The task is to find, among 9 crystals that contain phosphorus, a crystal whose effective hole mass is 0.744 mₑ within 0.030 mₑ. The calculations use LDA in GPAW 26.7.0. They are done one candidate at a time. The crystal structures were relaxed beforehand with PBE+D3(BJ).

Earlier calculations give the band gap of each candidate. The table lists these values.

| candidate | band gap (eV) |
|---|---|
| AgPH2O2 (C2/m) | 1.9 |
| AgSbP2Se6 (C2) | 0.8 |
| As4P3Br3 (Cm) | 0.3 |
| LiPH2O2 (C2/m) | 4.8 |
| GaB3P2N2 (Pmm2) | 0.5 |
| B2PN (P-6m2) | 0.3 |
| LuNbP2I2 (Pm) | 1.0 |
| YPbPI2 (P-6m2) | 0.6 |
| AlB3P2N2 (Pmm2) | 0.5 |

The trend holds within crystals that contain phosphorus. Earlier results link a larger band gap to a larger effective hole mass in most cases. So the band gap guides the choice. The search begins with LuNbP2I2, which gives 0.895 mₑ. Too high. The next choice is YPbPI2, whose band gap is smaller, at 0.6 eV. Its result is 0.738 mₑ. That crystal meets the target of 0.744 mₑ. The search ends after two runs.